Using VASP at the PBEsol level, we calculate the density of states near the Fermi level of 11 crystals that contain molybdenum one at a time until a value of 1.143 states/eV per atom, within 0.030 states/eV per atom, is found.

The candidates are listed below together with their mean nearest-neighbour distance, as obtained in earlier calculations.

```
candidate         mean nearest-neighbour distance (Å)
Ta3Mo2 (Fmmm)                                    2.72
MoAs2 (C2/m)                                     2.54
MoSnS4 (Cmmm)                                    2.40
TiMo3 (P2/m)                                     2.67
CrMoBiSb3 (Pm)                                   2.71
TiTaMo2 (P4/mmm)                                 2.74
CoMo7 (Cmmm)                                     2.66
NbAl6Mo2 (C222)                                  2.64
Ta5Mo (Cmmm)                                     2.79
ZrTiMo2Si4 (Pm)                                  2.51
KYMo2O6 (P4/mmm)                                 2.11
```

The choice of candidates is guided by the observation, from earlier results for crystals that contain molybdenum, that a larger mean nearest-neighbour distance tends to coincide with a higher density of states near the Fermi level.

The search starts with TiMo3, yielding 0.794 states/eV per atom. Since the result lies below the target, the next candidate should have a larger mean nearest-neighbour distance. The choice is Ta5Mo (2.79 Å), giving 1.123 states/eV per atom. The result agrees with 1.143 states/eV per atom within the tolerance, so this crystal is the one sought.